Here is our question. At which shear strain between [001] and [110] does the minimum direct gap of SrS (rock salt) reach 3.924 eV, within 0.006 eV? We answer it with r2SCANh calculations in VASP 6.6.1. All structures had been relaxed in advance. That relaxation used PBEsol, a different method. Only the following settings can be chosen for a run: 0, +1.5, +3 and +4.5 %.

We begin at +4.5 %. The first run gives 3.840 eV.
A result that is too low at the outermost setting leaves only one direction open. The subsequent run therefore used +1.5 %, for which the value was 3.906 eV.
The last two runs define a straight line. That line hits the target near +0.7 %. We run at 0 %, the nearest setting, and obtain 3.936 eV.
Between 0 % and +1.5 % there are no more settings to try. The target of 3.924 eV sits between their two results. Both results fall outside the tolerance. We report 0 % as the closest, with 3.936 eV. A straight line through both results meets the target near +0.6 %.